At which biaxial strain in the (001) plane does the longitudinal speed of sound of SiGe (zinc blende) reach 6.390 km/s, within 0.007 km/s? Calculations with PBEsol in Quantum ESPRESSO answer this. Only the values -1, -0.5, 0, +0.5 and +1 % can be sampled in the calculations.

A first run at 0 % yields 6.325 km/s. This is too low. One run does not show which way to go, so a second run is made at -1 %. It gives 6.393 km/s. This result lies close enough to the target of 6.390 km/s. The search stops after two runs. The runs, interpolated, place an exact 6.390 km/s at about -0.956 %.